This search looked for a crystal among 12 crystals that contain palladium whose maximum atomic spin moment came to 0.825 μB within 0.070 μB, calculating each candidate in turn with PBE in GPAW. Structural relaxation had been carried out earlier with a different method, PBEsol.

Earlier calculations had already given the density of states near the Fermi level of every candidate. These values were as follows.

```
candidate  structure  DOS within 0.2 eV of the Fermi level (states/eV per atom)
CoNiPd2         P2/m                                                        1.3
Co2NiPd         Cmmm                                                        1.1
CoNiPd         P-3m1                                                        1.2
Fe2CoPd5      P4/mmm                                                        0.7
MnFeCoPd        Pmmm                                                        0.9
Fe2Pd         I4/mmm                                                        0.8
FeCoPdRh        Pmmm                                                        1.0
Co6NiPd           Pm                                                        1.1
FeCo2Pd        P-6m2                                                        1.1
Ni3Pd           Cmmm                                                        1.6
MnFePd6        Fm-3m                                                        0.8
MnFePdPt        Pmmm                                                        1.1
```

Earlier results for crystals that contain palladium had shown that those with a higher density of states near the Fermi level mostly had a smaller maximum atomic spin moment. This guided the choice of candidates. The search started with MnFePdPt, for which the result was 3.349 μB. The result exceeded the target, and Ni3Pd, whose density of states near the Fermi level was 1.6 states/eV per atom, was chosen for its higher density of states near the Fermi level. It gave 0.779 μB. This crystal met the tolerance, and the search stopped after two runs.